Which of the crystals of three elements reaches the wanted formation energy

The aim is to find, among 12 crystals of three elements, a crystal whose formation energy is -2.67 eV/atom to within 0.10 eV/atom. The formation energy was computed with LDA in VASP, one candidate at a time.

From earlier calculations, the volume per atom of each candidate is known. We list these values here.

```
candidate  structure  volume per atom (Å³)
VOF             Pnma                  9.33
Cu5AgSn2          Pm                 14.16
MgZn3O4        Pm-3m                  9.33
InCu4Pd        F-43m                 12.91
ZnCuO2          P3m1                 11.11
TiMoN         I4_1md                 11.57
ErCu4Pt        F-43m                 13.49
HfTi3Si8        C222                 14.09
ZrTiSi4         Amm2                 14.91
Zn2GeSe4       I-42m                 22.97
AlSb2As3        P3m1                 27.98
NbVO4          P-4m2                  9.51
```

Earlier results for crystals of three elements show that those with a larger volume per atom mostly have a higher formation energy. We use this to guide the choice of candidates.

The search begins with Cu5AgSn2. Its formation energy is 0.02 eV/atom.

Too high a value calls for a smaller volume per atom. The next candidate is VOF, at 9.33 Å³, and it gives -2.69 eV/atom.

This crystal satisfies the target of -2.67 eV/atom, which ends the search.